## A target density for C (diamond): search over the biaxial strain in the (001) plane

The biaxial strain in the (001) plane is sought at which the density of C (diamond) reaches 3.612 g/cm³, within 0.004 g/cm³. This is answered by calculations with GFN1-xTB in tblite. Calculations can be carried out at -1.5, -1, -0.5 and 0 %, and at no other settings.

The starting point is 0 %. There, 3.583 g/cm³ is found. The present value is too low. The side to search is set by a known relation: stretching a crystal usually lowers its density. Accordingly -1 % is used. It yields 3.638 g/cm³. From a linear estimate, the target is expected near -0.53 %. So -0.5 % is used, as the closest setting. The result is 3.610 g/cm³. The result is close enough to 3.612 g/cm³, and the search is complete.